## Searching crystals that contain strontium for a crystal with a given effective electron mass

Among 15 crystals that contain strontium, the search looks for one with an effective electron mass of 2.700 mₑ, within 0.070 mₑ. Each candidate is calculated separately with WC in SIESTA 5.4.2. A prior relaxation with r2SCAN provided the crystal structures for these calculations.

Earlier calculations give the minimum direct gap of each candidate, listed below.

\begin{tabular}{lrr}
\hline
candidate & structure & minimum direct gap (eV) \\
\hline
K2SrC2O6 & R-3m & 4.01 \\
SrTiAl2O6 & P4/mmm & 0.89 \\
Sr2ZrTiO6 & Pmm2 & 2.79 \\
BaSrHf2O6 & Fm-3m & 3.55 \\
Sr3As4 & Fdd2 & 0.85 \\
Sr3HfTiO7 & I4mm & 2.11 \\
SrCaZr2O6 & P4/mmm & 3.54 \\
Ba2SrTi3O9 & Pm & 2.37 \\
Sr2Ge & Pnma & 0.39 \\
BaSrTi2O6 & P4/mmm & 2.00 \\
Sr3WO6 & R-3 & 3.19 \\
Sr3P4 & Fdd2 & 0.98 \\
Sr2HfTiO6 & Amm2 & 2.86 \\
Sr2Si & Pnma & 0.33 \\
SrWO4 & I4\_1/a & 4.30 \\
\hline
\end{tabular}

Earlier results for crystals that contain strontium show that those with a larger minimum direct gap mostly have a larger effective electron mass. The search uses this to choose the next candidate.

The search starts with Sr3As4, which gives 0.328 mₑ. To raise the result, the search moves to a larger minimum direct gap, choosing SrWO4 (4.30 eV). Its result is 2.671 mₑ. With this value inside the tolerance, the crystal is the one sought, and the workflow finishes after two runs.